Biaxial strain in the (0001) plane needed for a chosen birefringence in Ba2CuO2F (R-3m)

For Ba2CuO2F (R-3m), we look for the biaxial strain in the (0001) plane that brings the birefringence to -0.1244, to within 0.0009, using PBEsol calculations in the unnamed code. Runs can be done only at -1, 0, +1 and +2 %, and at no other settings.

Run one is at +1 % and comes out at -0.1310. The result falls short of the target. To see which way to go, a second run at −1 % follows, giving -0.1416. Drawing a straight line through the last two results puts the target near +2.2 %. We run the nearest available setting, +2 %, and get -0.1239. That is within tolerance of the target, so the search stops here after three runs.